**A screen of crystals that contain aluminium by elastic constant C33**

To find a crystal with an elastic constant C33 of 84 GPa within 10 GPa among 15 crystals that contain aluminium, candidates are calculated one after another with LDA in VASP 6.6.1.

Earlier calculations give the volume per atom of each candidate, listed in the table below.

| candidate | volume per atom (Å³) |
|---|---|
| Al3NiPd (P3m1) | 14.328 |
| GaAlN2 (P3m1) | 10.693 |
| Sc2AlGaO6 (P-6m2) | 10.400 |
| AlIn4As2P3 (R3m) | 24.843 |
| Al2PN (R3m) | 14.682 |
| GaAlSb2 (P-4m2) | 28.327 |
| AlAuO2 (R-3m) | 10.810 |
| Al2SbAs (P3m1) | 25.531 |
| ScAlN2 (P4/mmm) | 9.728 |
| AlCuIr2 (P4/mmm) | 12.835 |
| Ba2TaAlO6 (P4/mmm) | 12.544 |
| Al2PN (P3m1) | 14.684 |
| Al3SbP2 (P3m1) | 22.788 |
| AlN (wurtzite) | 10.272 |
| YAlO3 (R-3) | 10.931 |

Among crystals that contain aluminium, a larger volume per atom mostly goes with a lower elastic constant C33, according to earlier results. The search uses this trend to pick the next candidate. The first candidate is AlCuIr2, with an elastic constant C33 of 374 GPa. This is too high, so a crystal with a larger volume per atom is next: GaAlSb2, with 28.327 Å³. It gives 85 GPa. GaAlSb2 meets the target with 85 GPa, after two runs.